The question considered here is which pressure gives ZnSe (zinc blende) a maximum zone-centre phonon frequency without LO shift of 196.72 cm⁻¹, to within 1.00 cm⁻¹. It is answered with PBE calculations carried out in VASP. The set of settings at which calculations were possible is limited to 0, 1, 2 and 3 GPa.

The search begins at 0 GPa, where the value obtained is 194.62 cm⁻¹.

A value that is too low at an extreme setting leaves only one direction open. Accordingly, 2 GPa was examined next, and it gave 206.43 cm⁻¹.

The target therefore lies between the results at 0 GPa and 2 GPa, and the next calculation is placed at 1 GPa, between the two. It gives 200.56 cm⁻¹.

The search ends without a suitable setting. Although 196.72 cm⁻¹ lies between the results for 0 GPa and 1 GPa, which are adjacent among the available settings, both fall outside the tolerance. Of these, 0 GPa comes closest, giving 194.62 cm⁻¹, and a straight line between the two results would reach the target near 0.4 GPa.